Which of 10 crystals that contain gallium has an elastic constant C11 of 128.23 GPa, within a tolerance of 6.00 GPa? To answer this, the elastic constant C11 of individual candidates is calculated in turn with PET-OMAD-S in UPET 0.3.1. For each candidate, the mean nearest-neighbour distance has been determined in previous calculations, as summarised in the table below.

| candidate | structure | mean nearest-neighbour distance (Å) |
|---|---|---|
| Ga3BiAs2 | I-4m2 | 2.518 |
| GaAgO2 | P6_3/mmc | 2.018 |
| GaAlSb2 | I-42d | 2.651 |
| AlGaSe3 | R3c | 2.523 |
| AlGa2InP4 | P-4m2 | 2.388 |
| GaInCu2S4 | I-42m | 2.303 |
| Ga4SbPN2 | I-42m | 2.150 |
| GaIr2Sn | P-6m2 | 2.591 |
| GaAgTeSe | P3m1 | 2.752 |
| Ga2PN | P-4m2 | 2.096 |

The choice of candidates draws on earlier results for crystals that contain gallium, which indicate that a larger mean nearest-neighbour distance mostly goes together with a lower elastic constant C11.

The search begins with Ga2PN, for which the calculation gives 223.52 GPa. This value is too high, so a crystal with a larger mean nearest-neighbour distance is considered next: AlGaSe3, whose mean nearest-neighbour distance is 2.523 Å. It gives 127.25 GPa. The deviation from the target lies within the tolerance. This crystal is accordingly the one sought, found after two runs.